A worked search: matching a target lattice parameter c among crystals of space group P2_1/c

We want to find, among 11 crystals of space group P2_1/c, a crystal with a lattice parameter c of 5.18 Å, allowing 0.06 Å either way. The lattice parameter c is calculated for one candidate after another with vdW-DF-cx in SIESTA.

The table below gives the mean atomic mass of each candidate, which we know beforehand.

```
candidate  mean atomic mass (u)
SiGeO4                       27
CoAgAs4                      78
CoAgBi4                     167
Na2ZnO2                      29
SrVAs2                       72
ZrO2                         41
GeSnO4                       43
SnSiO4                       35
TiSiO4                       23
HfSiO4                       45
ZrHfO4                       56
```

For crystals of space group P2_1/c, earlier results suggest that a higher mean atomic mass usually goes with a larger lattice parameter c. This helps us decide which candidate to try.

We start with Na2ZnO2. The calculation gives 5.76 Å. We are above the target, so we go to TiSiO4, whose mean atomic mass of 23 u is lower. This gives 5.18 Å. We are now close enough to the target of 5.18 Å, and this crystal is the one we wanted.